**Which biaxial strain in the (001) plane gives the target volume per atom in VW2 (Fmmm)**

The question is what biaxial strain in the (001) plane brings the volume per atom of VW2 (Fmmm) to 14.70 Å³, give or take 0.03 Å³. It is settled by PBEsol calculations in ABINIT. Calculations are limited to -1.6, -0.8, 0, +0.8 and +1.6 %.

The search begins at +1.6 %, which gives 15.11 Å³. 0 % is tried next because the value so far is too high and stretching a crystal usually gives it more volume. The result is 14.85 Å³.

Drawing a straight line through the last two results puts the target near −0.92 %. At −0.8 %, the nearest available, the value is 14.72 Å³. The result is within the tolerance. The search is complete after three runs.

For reference, the runs above in the order they were made.

```
strain (%)	volume per atom (Å³)
1.6	15.11
0	14.85
-0.8	14.72
```